### Finding the pressure that gives LiMgIn2 (F-43m) a chosen density

We want the density of LiMgIn2 (F-43m) to come to 5.309 g/cm³, within 0.030 g/cm³, and ask which pressure achieves this. The answer comes from PBEsol calculations in VASP. Only the settings 0, 1.5, 3 and 6 GPa are open to calculation, and no values in between can be tried.

The search opens with a run at 0 GPa, which gives 4.941 g/cm³.

So far the value is too low. Physics gives a clear hint here: pressure raises the density. Following that hint, we move to 1.5 GPa and obtain 5.127 g/cm³.

The last two points, joined by a straight line, reach the target at about 3.0 GPa. At 3 GPa, the nearest setting, the result is 5.292 g/cm³.

This is within the tolerance, and the search ends here after three runs.